**Finding the pressure that gives CaC2 (I4/mmm) a target volume per atom**

Here the goal is a volume per atom of 14.0 Å³ for CaC2 (I4/mmm), to within 0.1 Å³, by adjusting the pressure. I did the calculations with SCAN in GPAW. My runs are limited to 0, 5, 10 and 15 GPa, with nothing in between.

My first run was at 15 GPa, which gives 13.4 Å³.
The current value is too low. I went to 5 GPa because pressure lowers the volume per atom, and that run returned 14.8 Å³.
A linear estimate from the last two runs gives roughly 10.7 GPa, so the next run was at 10 GPa, the closest I can do, with 14.0 Å³.
That falls inside the tolerance, and the search took three runs in total.